At which share of In replaced by Ga does the volume per atom of InSb (zinc blende) come to 36.729 Å³, within 0.300 Å³? The question is addressed by calculations with PBE, carried out in VASP. Because the runs were restricted to 0, 25, 50, 75 and 100 %, intermediate settings are not considered here.

For the first run, at 100 %, the value obtained is 30.045 Å³.

Because the opening run at the extreme end of the range already produced a value below the target, the search could move in one direction only. At 50 % the result was 33.210 Å³.

Although the last step went the right way, it fell short, so the next run is made further on at 0 %. It yields 36.551 Å³.

That value is acceptable, and the search is complete.